The candidates are 14 crystals that contain arsenic, and the target is a band gap of 0.54 eV, within 0.07 eV. Calculations with mBJ in VASP treat them one at a time. Structural relaxation preceded these calculations and used PBE.

Each candidate comes with a known mean atomic mass, listed here.

| candidate | structure | mean atomic mass (u) |
|---|---|---|
| LiMnAsO4 | I-4 | 28.7 |
| In4AsP3 | Amm2 | 78.4 |
| GeAs2Te3S | Imm2 | 91.0 |
| GaBAs2 | P-4m2 | 57.6 |
| In4AsP3 | P-43m | 78.4 |
| Mg2HgAsP | P3m1 | 71.0 |
| Al2Ga2AsP3 | Amm2 | 45.2 |
| GaInAs2 | P-4m2 | 83.6 |
| GaAs | R-3m | 72.3 |
| GaIn3As4 | P-43m | 89.2 |
| Al4BiAs3 | P-4m2 | 67.7 |
| Al3BAs4 | Pm | 48.9 |
| Al2Ga2AsP3 | Pm | 45.2 |
| Al8Bi2Sb3As3 | Fmm2 | 76.5 |

The choice is guided by earlier results for crystals that contain arsenic: in these, a higher mean atomic mass mostly comes with a smaller band gap.

The first candidate is GeAs2Te3S, with a band gap of 0.00 eV. With the result below the target, the search moves to a lower mean atomic mass and takes In4AsP3 (Amm2) (78.4 u), which gives 1.05 eV. Following a straight line through the two latest results, the target lies at a mean atomic mass near 84.5 u, so GaInAs2 (83.6 u), the nearest remaining candidate, is tried and gives 0.57 eV. With this result the crystal sought is found, and no further candidates are examined.